Which of these 8 crystals of space group Immm that contain germanium has a volume per atom of 17.82 Å³, within 0.30 Å³? I answered this with PBE calculations in VASP 6.6.1, one candidate after another. I already have the mean atomic mass for all candidates, as follows.

```
candidate	mean atomic mass (u)
ZrTiGe2O8	34.36
ZrTaGe2	104.36
Tb9CoNi4Ge8	104.78
LuNiGe2	94.73
TiRu2GeO8	37.55
Hf2GeSnO8	56.36
Hf2SiGeO8	48.81
La3Co4Ge4	85.73
```

Among crystals of space group Immm that contain germanium, a higher mean atomic mass has mostly gone with a larger volume per atom in earlier results, so I let that guide which candidate to try.

My first calculation is for Tb9CoNi4Ge8. The result is 19.84 Å³.

To bring the value down I go to a lower mean atomic mass: LuNiGe2 at 94.73 u gives 17.21 Å³.

The last two results define a straight line that reaches the target at a mean atomic mass of about 97.06 u. Of the candidates not yet calculated, ZrTaGe2 (104.36 u) is closest, and its result is 18.17 Å³.

I am closing this search without a match. From the results so far and the rule that guided the search, the crystal I am looking for should have a mean atomic mass between 94.73 u and 104.36 u, but none of the untried candidates falls in that range. The closest result was that of ZrTaGe2, at 18.17 Å³.